# Finding the biaxial strain in the (100) plane that gives TiVSi4 (F222) a chosen density

We seek the biaxial strain in the (100) plane at which TiVSi4 (F222) has a density of 4.395 g/cm³, to within 0.010 g/cm³, and we use PBE in SIESTA to find it. Our calculations admit no settings other than -2, -1, 0, +1 and +2 %.

A first calculation at 0 % returns 4.322 g/cm³. The value so far is too low. Since stretching a crystal usually lowers its density, the next run moves to -2 %, which gives 4.468 g/cm³. A straight line through the last two runs reaches the target at about -1.0 %. The nearest available setting is -1 %, and it gives 4.394 g/cm³. With this value inside the tolerance, the search stops. It takes three runs in all.